The task is to find, among 8 films that contain nickel, one whose ionisation energy equals 7.729 eV within 0.100 eV. Calculations with r2SCAN in VASP 6.6.1 are done one candidate at a time. Each structure had first been relaxed with a different method, PBEsol.

The table below gives the band gap of each candidate, taken from earlier calculations.

```
candidate          crystal structure   film  band gap (eV)
ZnNiAs2Te2(100)               Pmn2_1  4.3 Å            0.7
LuNiSb(110)             half-Heusler  4.4 Å            0.2
NiP2O6(11-20)                  P-31m  6.7 Å            2.3
LuScNi2Sb2(11-20)                R3m  4.3 Å            0.4
NiS2(110)                       Pa-3  3.9 Å            0.2
NiWO4(001)                      P2/c  4.9 Å            1.9
NiTeSe(11-20)                   P3m1  3.7 Å            0.2
Mg3NiC4(010)                    Immm  4.3 Å            0.7
```

Earlier results for films that contain nickel show a pattern. Those with a larger band gap mostly have a higher ionisation energy. This guides the choice of candidates. The search starts with ZnNiAs2Te2(100), which gives 5.075 eV. The value is too low. A larger band gap is called for, so NiWO4(001) comes next (1.9 eV). The result is 7.227 eV. On a linear estimate, the target corresponds to a band gap of about 2.2 eV. The nearest remaining candidate is NiP2O6(11-20), with a band gap of 2.3 eV. It yields 7.763 eV. The search is complete after three runs. This is the crystal sought.